We searched for the pressure at which SiS2 (P3_221) had a refractive index of 2.364, allowing a deviation of 0.007. All runs used r2SCAN+D3(BJ)-ATM in the unnamed code. We restricted ourselves to 0, 1.5, 3 and 4.5 GPa, because no calculations could be carried out at any other setting.

The first run, at 0 GPa, gave 2.342. We had started at one end of the range, and the result there was already too low. Because no setting lay further out on that side, the search could only continue in the other direction. The next run used 1.5 GPa and returned 2.378. The search ended without a setting that worked. The target of 2.364 lay between the results for 0 GPa and 1.5 GPa, which were neighbours among the available settings, but neither result was within the tolerance. The closer one was 1.5 GPa, with 2.378. A straight line between the two results reached the target at about 0.9 GPa.